Setting the biaxial strain in the (10-10) plane to match a wanted band gap for LaCuO2 (R-3m)

This search looks for the biaxial strain in the (10-10) plane that brings the band gap of LaCuO2 (R-3m) to 2.451 eV within 0.005 eV, using VASP with PBEsol. Only the following settings are available for runs: -1.6, -0.8, 0, +0.8 and +1.6 %.

To begin, we calculate at 0 %. The result is 2.413 eV. That is too low, and one run does not tell us which way to go, so we try -1.6 % next. It gives 2.215 eV. We reverse the direction of the search and run at +0.8 %. There the value is 2.439 eV. The last step went the right way but not far enough, so we go further, to +1.6 %. It gives 2.451 eV. That is close enough to 2.451 eV, and the search ends after four runs.